## The ionisation energy of films with (11-20) faces: selection of a crystal with the wanted value

From 13 films with (11-20) faces, a crystal with an ionisation energy of 7.5 eV, within 0.1 eV, is to be found. Candidates are calculated singly with PBE in CP2K. Structures relaxed beforehand with PBEsol were used. Earlier calculations give the following values of band gap for the candidates.

| candidate | crystal structure | film | band gap (eV) |
|---|---|---|---|
| AlInS3(11-20) | R3c | 9.4 Å | 1.362 |
| AlAgS2(11-20) | P3m1 | 15.7 Å | 1.587 |
| Ga4SbAsP2(11-20) | R3m | 10.0 Å | 0.638 |
| CsRbTiF6(11-20) | P3m1 | 6.0 Å | 5.021 |
| AgSbTe2(11-20) | R-3m | 4.3 Å | 0.655 |
| Li2HCl(11-20) | R-3m | 11.6 Å | 3.792 |
| LiCrPBr(11-20) | P3m1 | 5.3 Å | 0.363 |
| Cd2AsBr(11-20) | P3m1 | 8.3 Å | 0.410 |
| CsKBr2(11-20) | – | 7 Å, Cs at the surface | 3.792 |
| ScAl2InN4(11-20) | P3m1 | 8.3 Å | 1.474 |
| ZnCdO2(11-20) | R3m | 8.4 Å | 0.801 |
| Mg3Zn5Ni2O10(11-20) | – | 8 Å, Ni at the surface | 0.314 |
| GaIn2SbAs2(11-20) | P3m1 | 4.3 Å | 1.375 |

Among films with (11-20) faces, a larger band gap has mostly been found together with a higher ionisation energy in earlier calculations, and the search is guided accordingly.

For Li2HCl(11-20), the first candidate, the ionisation energy comes out as 5.6 eV. Since the value is too low, CsRbTiF6(11-20) is calculated next for its larger band gap of 5.021 eV. The result is 7.5 eV. The search among the crystals ends here, since this one fulfils the condition.